**Exercise: screening films that contain aluminium by electron affinity**

The task is to find, among 13 films that contain aluminium, one whose electron affinity is 4.230 eV to within 0.060 eV. Each candidate is calculated in turn with r2SCAN in GPAW.

For each candidate, the band gap is available from earlier calculations, as listed here.

| candidate | crystal structure | film | band gap (eV) |
|---|---|---|---|
| Al2AsN(010) | Cm | 8.9 Å | 0.879 |
| Al3SbAs2(11-20) | P3m1 | 10.3 Å | 0.914 |
| Al3Sb2As(010) | Imm2 | 19.1 Å | 0.934 |
| AlAs(110) | zinc blende | 14.1 Å | 1.226 |
| AlGa2As3(100) | Imm2 | 8.0 Å | 1.398 |
| MgAl2C2(10-11) | P-3m1 | 10.5 Å | 1.896 |
| AlTlAsP(11-20) | P3m1 | 6.2 Å | 0.741 |
| AlIn2As3(100) | I-4m2 | 4.2 Å | 1.891 |
| Al4PN3(11-20) | P3m1 | 8.2 Å | 1.445 |
| AlGa2SbAs2(100) | I-4m2 | 6.2 Å | 0.265 |
| Al3As2P(110) | – | 12 Å, P at the surface | 1.379 |
| Al4AsP3(010) | Cm | 9.8 Å | 1.324 |
| Al5AsP4(100) | Imm2 | 5.8 Å | 0.662 |

Among films that contain aluminium, a larger band gap mostly goes with a smaller electron affinity, according to earlier results. This helps us choose the next candidate.

Our first choice is MgAl2C2(10-11), which gives 1.748 eV. Since the value is too low, we look for a smaller band gap. Al5AsP4(100), at 0.662 eV, gives 5.039 eV. A straight line through the last two results puts the target at a band gap of about 0.965 eV. Of the remaining crystals, Al3Sb2As(010) comes nearest (0.934 eV), and it gives 4.227 eV. That matches the target of 4.230 eV, and the search is complete.